Crystals that contain scandium: a search by Debye temperature

Goal: a Debye temperature of 249 K, within 20 K. Candidates: 11 crystals that contain scandium. Method: PBEsol in the unnamed code, one candidate per run.

The table below gives the mean nearest-neighbour distance for each candidate. The values come from earlier calculations.

\begin{tabular}{lr}
\hline
candidate & mean nearest-neighbour distance (Å) \\
\hline
ScGaIn2O6 (P-6m2) & 2.03 \\
Y3ScIn4B4N12 (P3m1) & 1.88 \\
ScCo2 (cubic Laves) & 2.53 \\
Y4ScAs5 (I4/m) & 2.80 \\
Sc2O3 (R-3c) & 2.06 \\
ScCuSe2 (I-42d) & 2.45 \\
YSc4InN6 (Cm) & 2.24 \\
ScRu (CsCl type) & 2.74 \\
ScIr2 (cubic Laves) & 2.74 \\
Sc2Se3 (C2/m) & 2.62 \\
Sc2Ge2Te4Se (Cm) & 2.76 \\
\hline
\end{tabular}

Earlier results for crystals that contain scandium help here. In these, the Debye temperature is mostly lower when the mean nearest-neighbour distance is larger.

We begin with YSc4InN6 and get 710 K. The result is above the target. We pick a crystal with a larger mean nearest-neighbour distance. This is Sc2Ge2Te4Se, at 2.76 Å. It gives 249 K. This crystal matches the target. The search ends.